Here the question is at what biaxial strain in the (001) plane the density of ZnSnO3 (P2/c) comes to 6.873 g/cm³ within 0.010 g/cm³, and it is answered by PBE calculations run in the unnamed plane-wave code. At -3, -2, -1 and 0 %, and at no other setting, runs could be performed.

The search begins at -1 %, where the result is 6.672 g/cm³. It is known that stretching a crystal usually lowers its density. With the current value too low, -3 % is chosen next and yields 6.872 g/cm³. Since this is within the tolerance, no further runs are needed, and the search is complete after two runs.